At which biaxial strain in the (0001) plane does the strain normal to the plane of MgZn2CdS4 (P3m1) reach 0.9 %, within 0.2 %? This is determined by calculations with PBEsol in the unnamed plane-wave code. No settings other than -2, -1, +1 and +2 % can be run.

A first run at +1 % gives -0.8 %. The value so far is too low. Since a crystal that is stretched in a plane usually gets thinner across it, the next setting was taken on the side this indicates: -2 %, which gave 1.5 %. The linear estimate is about -1.2 %. Nearest setting: -1 %. Result: 0.8 %. This falls within the tolerance, so no further settings were tried.

All runs are collected below in the order performed.

| strain (%) | normal strain (%) |
|---|---|
| 1 | -0.8 |
| -2 | 1.5 |
| -1 | 0.8 |